Finding the biaxial strain in the (001) plane that gives ZnSe (zinc blende) a chosen mean nearest-neighbour distance

The aim here is to find the biaxial strain in the (001) plane that gives ZnSe (zinc blende) a mean nearest-neighbour distance of 2.475 Å, within 0.001 Å. All runs use WC, in SIESTA. Runs are available only at 0, +1.2, +2.4 and +3.6 %.

Starting at 0 %, the value is 2.460 Å. So far the value is too low. It is known that stretching a crystal usually moves its atoms apart. The search therefore moves to +2.4 %, which gives 2.475 Å. This is within the tolerance. The search ends here.